The target is a mean nearest-neighbour distance of 2.4653 Å for AlAs (wurtzite), with an accepted deviation of 0.0006 Å. The required biaxial strain in the (10-10) plane is found from a series of PBEsol calculations in Quantum ESPRESSO. Runs are possible at the following settings only: 0, +1.2, +2.4 and +3.6 %.

The search is started at 0 %, where 2.4567 Å is found. Because stretching a crystal usually moves its atoms apart and the current value is too low, +1.2 % is chosen for the next run. It yields 2.4610 Å.

From a linear estimate based on the last two results, the target is expected near +2.4 %. The closest setting that can be used is +2.4 %, where 2.4650 Å is obtained. The search is complete after three runs: the setting +2.4 % gives 2.4650 Å, which meets the target of 2.4653 Å.